**Pressure as a control on the lattice parameter a of NiCu7Ag2Pt2 (Pmmm)**

For NiCu7Ag2Pt2 (Pmmm), the goal is a lattice parameter a of 3.661 Å within 0.007 Å, and the pressure that gives it is sought through MACE-MPA-0 calculations in MACE 0.3.16. Runs are possible at 0, 4, 8, 12 and 16 GPa only, so the answer has to be one of these settings.

The search begins at 0 GPa, with a result of 3.701 Å. The value so far is too high. Since pressure usually shortens the lattice parameters, the next setting is 8 GPa, which gives 3.630 Å. From a linear estimate through the last two runs, the target lies near 4.5 GPa, so the next run is at 4 GPa, the closest setting available. It gives 3.664 Å. That result lies close enough to 3.661 Å, so no further run is needed.